**Finding the right biaxial strain in the (001) plane for a target volume per atom of SnO2 (rutile)**

Using PBE in Quantum ESPRESSO 7.5, we search for the biaxial strain in the (001) plane that gives SnO2 (rutile) a volume per atom of 12.774 Å³, within a tolerance of 0.050 Å³. Only the settings -3, -1.5, 0, +1.5 and +3 % can actually be computed here.

A first run at 0 % comes out at 12.537 Å³.

So far the result is too low. We know that stretching a crystal usually gives it more volume. That points us to +1.5 %, and this run gives 12.794 Å³. That meets the target, so we stop after two runs.